**Identifying a crystal with a given mean nearest-neighbour distance among crystals that contain nickel**

To determine which of 16 crystals that contain nickel has a mean nearest-neighbour distance of 2.3567 Å (tolerance 0.0200 Å), successive PBEsol calculations were performed in VASP 6.6.1, one candidate at a time. For each candidate the mean atomic mass is already available, and the values are listed below.

| candidate | mean atomic mass (u) |
|---|---|
| TiNi (CsCl type) | 53.28 |
| GdNi2Si3 (P6/mmm) | 59.82 |
| Al3CoNiIr (P3m1) | 65.13 |
| Ni2Pd4Ge3 (Amm2) | 84.55 |
| BaNi2Bi2O8 (R-3) | 61.59 |
| La2TiNiO6 (P4/mmm) | 48.04 |
| InNi (CsCl type) | 86.76 |
| NiRh2 (P-3m1) | 88.17 |
| Co3Ni2Ru3 (Pmm2) | 74.67 |
| Rb2NiF6 (Fm-3m) | 38.18 |
| MnInNiAu (P-43m) | 106.36 |
| TiAl8CoNi4 (P2/m) | 39.82 |
| CoNi6 (C2/m) | 58.73 |
| Ni3As (P6_3/mmc) | 62.75 |
| Al3Ni2Ru (Cmmm) | 49.90 |
| CoNi2Mo2 (I4mm) | 73.64 |

Earlier data for crystals that contain nickel suggest that the mean atomic mass and the mean nearest-neighbour distance vary together: where the mean atomic mass is higher, the mean nearest-neighbour distance is mostly larger as well. The choice of candidates followed this pattern. For the first candidate, Al3Ni2Ru, the calculation gave 2.4834 Å. To lower the value, a candidate with a lower mean atomic mass was selected. Rb2NiF6, with 38.18 u, gave 2.0550 Å. Linear estimation from the two most recent results points to a mean atomic mass of about 46.43 u. Among the remaining crystals, La2TiNiO6, with 48.04 u, is closest and gave 2.0626 Å. On the basis of the results obtained so far and the rule that guided the search, the sought crystal should have a mean atomic mass between 48.04 u and 49.90 u. None of the untried candidates falls within this range. The closest value found was that of Al3Ni2Ru, at 2.4834 Å.